We look among 12 crystals of space group I-4m2 for one whose elastic constant C13 equals 129.8 GPa to within 4.0 GPa. Each candidate in turn receives a PET-OMat-S calculation in UPET 0.3.1. For each candidate, the mean nearest-neighbour distance is already known from previous calculations. The table collects these values.

```
candidate    mean nearest-neighbour distance (Å)
MgZn2Se3                                  2.5089
ZrHfO4                                    2.0746
PdPtGe                                    2.5546
In5SbP4                                   2.6192
Zn5Te2S3                                  2.4689
ZrNiRuSi2                                 2.4552
AlGa2In2N5                                2.0043
Hg5TeSe4                                  2.7382
AlIn2Sb3                                  2.7916
HfNiRuSi2                                 2.4451
AlGa2In2Sb5                               2.7412
TiNiRuSi2                                 2.4175
```

The choice of the next candidate follows a trend seen in earlier results for crystals of space group I-4m2: a larger mean nearest-neighbour distance mostly comes with a lower elastic constant C13.

1. For AlIn2Sb3, our first candidate, the calculation yields 31.2 GPa.
2. Since the result falls short of the target, the next candidate has a smaller mean nearest-neighbour distance. We take HfNiRuSi2 (2.4451 Å) and find 132.2 GPa.

Here the result agrees with the target of 129.8 GPa, which identifies this crystal as the one sought.